At which biaxial strain in the (100) plane does the mean nearest-neighbour distance of BaSrO4 (Cmmm) come to 1.842 Å, within 0.001 Å? Calculations with PBEsol, performed in the unnamed plane-wave code, are used to answer this. Calculations are available only at the following settings: -1, -0.5, 0, +0.5 and +1 %.

An initial run is made at +0.5 % and gives 1.857 Å. The value so far is too high. Since stretching a crystal usually moves its atoms apart, the next run uses -0.5 %, which gives 1.844 Å. The direction was correct but the step too short. Continuing to -1 % gives 1.838 Å. The search ends without a setting that satisfies the tolerance. Between the adjacent settings -1 % and -0.5 % the result crosses 1.842 Å, but neither value is close enough. Of the two, -0.5 % comes closest with 1.844 Å. Interpolating linearly, the target would be reached at about -0.67 %.

For reference, the complete set of runs is tabulated below in the sequence in which they were carried out.

| strain (%) | mean nearest-neighbour distance (Å) |
|---|---|
| 0.5 | 1.857 |
| -0.5 | 1.844 |
| -1 | 1.838 |